The in-plane stress of MgS (P6_3mc) depends on the biaxial strain in the (0001) plane. We look for the biaxial strain in the (0001) plane that gives 1.94 GPa, within 0.20 GPa. For this we run LDA calculations in SIESTA 5.4.2. Settings in between cannot be run. The allowed settings are -2, -1, +1 and +2 %.

A first run at -1 % gives -0.98 GPa. The result so far is too low. We know that more stretching needs more tensile stress. So the next run uses +2 %. It gives 1.85 GPa. The result agrees with 1.94 GPa within the tolerance. The search ends after two runs.